This search looks for the strain along [110] under uniaxial stress that gives Ba2HfTiO6 (P4/mmm) a band gap of 2.233 eV ± 0.006 eV. The runs are made with PBEsol in GPAW 26.7.0. Runs are possible only at 0, +0.8, +1.6 and +2.4 %.

The search begins at 0 %, which gives 2.321 eV. At the extreme setting of the first run, the value is too high. This leaves settings on one side only. The search moves to +0.8 %. It gives 2.278 eV.

A linear estimate from the last two runs puts the target at about +1.64 %. The closest setting on offer is +1.6 %. It gives 2.236 eV. This meets the target of 2.233 eV. The search took three runs.